Searching crystals of space group P-6m2 for a chosen density

Among 11 crystals of space group P-6m2, one with a density of 4.76 g/cm³ within 0.20 g/cm³ is the goal. We compute the density candidate by candidate with PBEsol in the unnamed code.

We already know the mean atomic mass of every candidate and list it below.

| candidate | mean atomic mass (u) |
|---|---|
| ZrVC2 | 42 |
| Mo2SiP | 63 |
| Hf3TiN4 | 80 |
| SrMgSi | 47 |
| Ti6GaIn | 59 |
| LiNbNCl | 37 |
| Nb2WCN2 | 68 |
| VTl2CS | 101 |
| TiV2CN2 | 32 |
| TaNb2N3 | 68 |
| NiAg3 | 96 |

For crystals of space group P-6m2, earlier results link a higher mean atomic mass to a higher density in most cases, and the search relies on this link.

1. The first candidate is ZrVC2, and its density is 5.42 g/cm³.
2. Since the value is too high, the search moves to LiNbNCl, whose mean atomic mass is lower at 37 u. Its result is 4.69 g/cm³.

This meets the target of 4.76 g/cm³, so this crystal is the one sought.